# Which of the crystals that contain zinc has the minimum direct gap we want

Here there are 14 crystals that contain zinc, and the goal is the one whose minimum direct gap comes to 3.717 eV, within 0.200 eV. Each candidate is calculated separately with HSE06, using VASP 6.6.1. The crystal structures were relaxed beforehand with r2SCAN, and these calculations start from those structures.

The table below gives the mean atomic mass, which we already have for each candidate.

| candidate | structure | mean atomic mass (u) |
|---|---|---|
| Rb2ZnSeSO6 | R-3m | 40.30 |
| ZnCu2GeSe4 | I-42m | 72.62 |
| Zn5TeSeS3 | Imm2 | 62.97 |
| MgZn2CdO4 | Amm2 | 41.43 |
| CaZn3O4 | R-3m | 37.53 |
| Cs3ZnBr5 | I4/mcm | 95.96 |
| Zn4Te3Se | I-42m | 90.41 |
| SrZn2As2 | P-3m1 | 73.64 |
| ZnCd3Te4 | P3m1 | 114.13 |
| MgZnO2 | Cmmm | 30.42 |
| ZnCd3SeS3 | Pm | 72.22 |
| MgZn4O5 | I-4m2 | 36.58 |
| BaZn2AsP | P4mm | 74.80 |
| ZnSe | wurtzite | 72.18 |

For crystals that contain zinc, earlier results show that the mean atomic mass and the minimum direct gap mostly move in opposite directions, with a higher mean atomic mass going along with a smaller minimum direct gap, and that guides the search.

The first calculation is for ZnCu2GeSe4, and the result is 0.822 eV. Since that is too low, MgZnO2, with a lower mean atomic mass of 30.42 u, is next. Result: 3.782 eV. That matches the target of 3.717 eV, so this is the crystal the search was after.